Calculations with WC in SIESTA are used to find the share of Zn replaced by Cd at which the volume per atom of MgZn3O4 (Pm) comes to 13.89 Å³, allowing a deviation of 0.20 Å³. The available settings are restricted to 0, 33.3, 66.7 and 100 %, and no intermediate values can be computed.

The search begins at 0 %, where the value obtained is 11.94 Å³.

The first run used a setting at one end of the available range, and its result was too low. Only settings on one side therefore remain, and the next run uses 33.3 %, which gives 12.96 Å³.

On a linear estimate from the preceding two runs, the target should be met near 64 %. The next run is at 66.7 %, the nearest setting available, and gives 14.02 Å³.

It agrees with the target of 13.89 Å³ within the tolerance, which concludes the search.